The task is to find, among 10 crystals that contain potassium, one with a maximum zone-centre phonon frequency without LO shift of 615.3 cm⁻¹, within 30.0 cm⁻¹. Candidates are calculated one by one with r2SCAN in the unnamed plane-wave code.

The volume per atom of every candidate has been calculated before. These values appear in the table.

| candidate | volume per atom (Å³) |
|---|---|
| KLuS2 (R-3m) | 24.69 |
| K2HF (P4/mmm) | 20.16 |
| KMgP (P4/nmm) | 24.92 |
| K2RhF6 (P-3m1) | 14.49 |
| K4PI (R-3m) | 44.32 |
| KNbO3 (Amm2) | 13.02 |
| K2ICl (P4/mmm) | 38.74 |
| K2Na2GeSe4 (Fddd) | 30.64 |
| K2TaSbO6 (Fm-3m) | 12.55 |
| KLiTa2O6 (R32) | 12.02 |

The choice is guided by earlier results. For crystals that contain potassium, a larger volume per atom mostly means a lower maximum zone-centre phonon frequency without LO shift.

The search begins with K2Na2GeSe4. The result is 288.1 cm⁻¹.

The value falls short. A smaller volume per atom should help, so K2RhF6 (14.49 Å³) is next. It gives 586.2 cm⁻¹.

The result matches the target within the tolerance. The search ends with this crystal after two runs.